I searched for the biaxial strain in the (0001) plane that gives ScBiO3 (R3c) a volume per atom of 13.253 Å³, accepting a deviation of 0.010 Å³. All runs used PBEsol with GPAW 26.7.0. It should be said that the calculations are restricted to -1.5, -1, -0.5 and 0 %.

At 0 %, the calculation gives 13.481 Å³. Because stretching a crystal usually gives it more volume, and the current value is too high, the appropriate next step is −1 %. The run there gives 13.330 Å³.

Drawing a straight line through the two most recent points puts the target near −1.51 %, so the next run is at −1.5 %, the closest setting available, and it yields 13.258 Å³. This meets the target within the tolerance. The search is complete after three runs.